Al (fcc): finding the right share of Al replaced by Ni for a target volume per atom

Task: tune the share of Al replaced by Ni until Al (fcc) has a volume per atom of 16.3 Å³, within 0.3 Å³. All runs are MACE-MPA-0 in MACE. The available settings are limited to 0, 25, 50, 75 and 100 %, and the answer must be sought among these.

Run 1 at 50 % gives 12.0 Å³. That is too low, and one run doesn't show which way to go, so we tried 75 % next. It gives 11.3 Å³. Wrong direction. We switched to 25 % on the other side and got 13.8 Å³. Right direction, not far enough yet. Next is 0 %: 16.5 Å³. Close enough to 16.3 Å³, so we're done. If we interpolate between the runs, the exact value of 16.3 Å³ falls at about 1.9 %.

Below is the full list of runs described above, kept in run order.

| share replaced (%) | volume per atom (Å³) |
|---|---|
| 50 | 12.0 |
| 75 | 11.3 |
| 25 | 13.8 |
| 0 | 16.5 |